This section describes a search among 11 films that contain selenium for an ionisation energy of 5.713 eV, allowing 0.030 eV. Candidates are calculated one at a time with PBEsol+D3(BJ) in GPAW. The atomic positions and cell shapes had already been relaxed with PBE before the present calculations. We begin from the band gap of the candidates, taken from earlier calculations and given in the table that follows.

| candidate | crystal structure | film | band gap (eV) |
|---|---|---|---|
| Te5Se(100) | P2 | 5.8 Å | 0.530 |
| Cd2SeS(11-20) | P3m1 | 8.6 Å | 1.612 |
| CdSe(11-20) | NiAs type | 10.2 Å | 0.680 |
| Cd3Te2Se(10-10) | – | 12 Å, Se at the surface | 1.018 |
| ZnSe(110) | zinc blende | 18.3 Å | 1.429 |
| BaSeS(010) | Cc | 9.8 Å | 1.226 |
| ZnCdSeS(11-20) | P3m1 | 8.2 Å | 1.833 |
| BiSbSe3(100) | Pnma | 5.8 Å | 0.902 |
| Cd3TeSeS(100) | Imm2 | 8.9 Å | 1.165 |
| SnSe2(001) | Fd-3m | 11.1 Å | 0.211 |
| InAuTeSe(11-20) | R3m | 9.1 Å | 0.681 |

Among films that contain selenium, a larger band gap mostly goes with a higher ionisation energy, as earlier results show. This tells us which candidates to try first.

1. The search opens with ZnCdSeS(11-20), which gives 6.025 eV.
2. The result lies above the target, and we therefore turn to a crystal with a smaller band gap: Cd2SeS(11-20), whose band gap is 1.612 eV. It gives 6.010 eV.
3. This is too high, so the next candidate should have a smaller band gap. We take BaSeS(010), with a band gap of 1.226 eV, and obtain 4.386 eV.
4. From a straight line through the two latest results, the target should be near a band gap of 1.541 eV. The nearest candidate left is ZnSe(110), at 1.429 eV, with a result of 5.705 eV.

This is close enough to the target of 5.713 eV, so this is the crystal we set out to find.